Target: a mean nearest-neighbour distance of 2.7099 Å for MnSe (rock salt), within 0.0050 Å. Calculations with PET-OMat-S in UPET 0.3.1 search over pressure. Available settings for runs: 0, 2, 4 and 6 GPa, and none in between.

Starting at 4 GPa gives 2.6349 Å. So far the result is too low, and pressure usually brings the atoms closer together. The search therefore moves to 2 GPa: 2.6689 Å. On a straight line through the last two points, the target lies at about -0.4 GPa. A run at the nearest setting, 0 GPa, gives 2.7111 Å. This is within tolerance of the target, 2.7099 Å, and the search ends after three runs.